Which of 12 crystals that contain tin has an effective electron mass of 0.523 mₑ, within a tolerance of 0.010 mₑ? To answer this, the effective electron mass of individual candidates is calculated in turn with SCAN in VASP 6.6.1. The band gap of each candidate is known from earlier calculations and is listed in the following table.

| candidate | band gap (eV) |
|---|---|
| ZnBeSn2As4 (I-42m) | 0.309 |
| SnSiO4 (Cc) | 3.623 |
| SiGeSn2O8 (Pmmm) | 1.776 |
| SnSiO4 (I4_1md) | 3.216 |
| ZrTiSn2O6 (P4mm) | 1.323 |
| Mg4SiSnO8 (F-43m) | 3.905 |
| HfSn2N4 (P2_1/m) | 1.207 |
| Ba2TiSnO6 (P4/mmm) | 2.930 |
| Sr2ZrSnO6 (I4/m) | 4.791 |
| SiGeSn2O8 (Immm) | 2.189 |
| HfSnPb2O6 (Fm-3m) | 2.956 |
| ThPdSn (half-Heusler) | 0.544 |

Among crystals that contain tin, a larger band gap has generally been found to accompany a larger effective electron mass in earlier results. The selection of candidates is guided accordingly.

The search begins with HfSn2N4, for which the calculation gives 0.309 mₑ.

This value is too low, so a crystal with a larger band gap is considered next: SiGeSn2O8 (Immm), whose band gap is 2.189 eV. It gives 0.252 mₑ.

The value obtained for SiGeSn2O8 (Immm) moved in the wrong direction, indicating that the band gap is not all that governs the result. Since the result falls short of the target, the next candidate is chosen with a larger band gap. This is Mg4SiSnO8, with a band gap of 3.905 eV, and its calculation yields 0.361 mₑ.

The result is below the target, which points to a crystal with a larger band gap. For Sr2ZrSnO6, with a band gap of 4.791 eV, the value obtained is 0.530 mₑ.

As this value is within the tolerance of the target, the search is concluded, and this crystal is the one sought.